Adjusting pressure to bring AlB2N3 (Cm) to a target mean nearest-neighbour distance

For AlB2N3 (Cm) I look for the pressure that brings the mean nearest-neighbour distance to 1.504 Å, give or take 0.001 Å, using r2SCAN+rVV10 in VASP 6.6.1. Runs are possible at 0, 3, 6 and 12 GPa only, so I have to work with those points.

I start at 0 GPa, which gives 1.515 Å. The value so far is too high. Since pressure usually brings the atoms closer together, I moved to 6 GPa, which gives 1.507 Å.

Right direction, too small a step. Next run at 12 GPa: 1.500 Å. No setting reaches 1.504 Å within the tolerance. The neighbouring settings 6 GPa and 12 GPa give results on either side of it, but neither is close enough. The closest is 6 GPa, at 1.507 Å. A straight line between the two results reaches 1.504 Å at about 8.6 GPa.